Target: an ionisation energy of 4.70 eV, within 0.08 eV, among 12 films with (110) faces. Each candidate is calculated in turn with SCAN in VASP 6.6.1. Before these calculations, all structures were relaxed using PBEsol.

The table below lists the band gap of each candidate, taken from earlier calculations.

| candidate | crystal structure | film | band gap (eV) |
|---|---|---|---|
| SrSnS2(110) | – | 8 Å, Sn at the surface | 1.224 |
| ZnTe(110) | zinc blende | 4.3 Å | 2.573 |
| CsI(110) | rock salt | 13.5 Å | 4.104 |
| ZnS(110) | – | 10 Å, S at the surface | 2.955 |
| Y2ScInN4(110) | P4mm | 4.7 Å | 1.127 |
| ScAlGaN3(110) | I4mm | 8.6 Å | 1.908 |
| SnSe(110) | rock salt | 8.4 Å | 0.856 |
| ZnSe(110) | zinc blende | 10.0 Å | 2.290 |
| Ga2Cu2Te3Se(110) | – | 8 Å, Se at the surface | 1.051 |
| AlN(110) | rock salt | 5.7 Å | 1.119 |
| SrS(110) | – | 8 Å, Sr at the surface | 2.755 |
| SiGeO4(110) | I4_1md | 4.3 Å | 3.710 |

For films with (110) faces, earlier results link a larger band gap to a higher ionisation energy in most cases. The choice of candidates follows that trend. The first candidate is ZnSe(110), and its ionisation energy comes out as 5.92 eV. That is too high, so a crystal with a smaller band gap is next: SrSnS2(110), with a band gap of 1.224 eV. It gives 5.40 eV. The value is above target. A smaller band gap should help, so SnSe(110) (band gap 0.856 eV) was run next and gives 4.65 eV. Since this crystal fits, the search stops after three runs.